**A wanted maximum zone-centre phonon frequency without LO shift for Mg3Cd (Cu3Au type): finding the right strain along [001] under uniaxial stress**

The task is to find the strain along [001] under uniaxial stress at which Mg3Cd (Cu3Au type) has a maximum zone-centre phonon frequency without LO shift of 185.7 cm⁻¹, within 0.7 cm⁻¹. For this, calculations are made with CHGNet 0.3.0 in the chgnet package. Calculations can be run only at the following settings: 0, +0.8, +1.6 and +2.4 %.

The search is started at 0 %, where 177.3 cm⁻¹ is obtained. The search was started at an extreme setting, and the result came out too low. Only one direction is left open. With +1.6 %, the next run yields 185.8 cm⁻¹. This is within the tolerance, so the search is complete.